The volume per atom of MnCdSe2 (Cm) should come to 27.91 Å³, within 0.06 Å³. The question is which biaxial strain in the (100) plane achieves this, and PET-OMat-S calculations in UPET 0.3.1 settle it. Runs were possible at a fixed set of values, namely 0, +1, +2 and +3 %.

The first run, at +3 %, gives 28.69 Å³. So far the value is too high. Physics tells us that stretching a crystal usually gives it more volume. That points the search toward +2 %. The run there gives 28.37 Å³. The last two runs define a straight line. It hits the target at roughly +0.6 %. At +1 %, the nearest setting, the value is 28.06 Å³. The step helped, but it fell short. We go further, to 0 %. There the value is 27.75 Å³. The search stops here with no setting that fits. Neighbouring settings 0 % and +1 % give results on either side of 27.91 Å³. Neither is within the tolerance. Setting +1 % comes closest, with 28.06 Å³. Linear interpolation puts the target at around +0.5 %.